Target: a band gap of 4.52 eV for BN (R3m), give or take 0.04 eV. The setting to find is the number of layers. Calculations are done with LDA in FLEUR MaX-R8.1. Before these calculations, the structures had been relaxed with rev-vdW-DF2. The available settings are 1, 2, 3 and 5 layers. There are no runs at any other setting.

First run, at 2 layers: 4.29 eV. That is too low, and one run does not tell us which way to go. So a second run at 5 layers: it gives 3.72 eV.

Moving that way made it worse, so 1 layer next, on the other side. Result: 4.54 eV. This lies within the tolerance of the target, and the search is done.